Among 11 crystals that contain bismuth, we look for one with a formation energy of -1.87 eV/atom, within 0.08 eV/atom, calculating the formation energy with PBE in SIESTA 5.4.2 for one candidate at a time. The mean atomic mass of each candidate is already available, as the following table shows.

| candidate | structure | mean atomic mass (u) |
|---|---|---|
| In2Ni6BiSb | Pmm2 | 91 |
| LiHf2BiO6 | C2/m | 67 |
| Na3CaBiSe4 | P-43m | 70 |
| Nb6BiSb | Pm-3 | 111 |
| Sc6BiSb | P-6m2 | 75 |
| PtBi4 | P4/nbm | 206 |
| K2TaBiO6 | P4/mmm | 56 |
| K4ZnBiAs | R3m | 72 |
| CdBiS2Br | C2/m | 93 |
| Y4Bi3Sb | Pm-3m | 138 |
| Zr3W3Bi2 | R32 | 155 |

In earlier results for crystals that contain bismuth, candidates with a higher mean atomic mass mostly also had a higher formation energy, so we let the mean atomic mass steer the search. Calculating Na3CaBiSe4 first, we find a formation energy of -0.90 eV/atom. To bring the result down, we pick a crystal with a lower mean atomic mass, namely K2TaBiO6 (56 u), and obtain -1.84 eV/atom. That result lies within the tolerance, which makes this crystal the one sought. The search took two runs in total.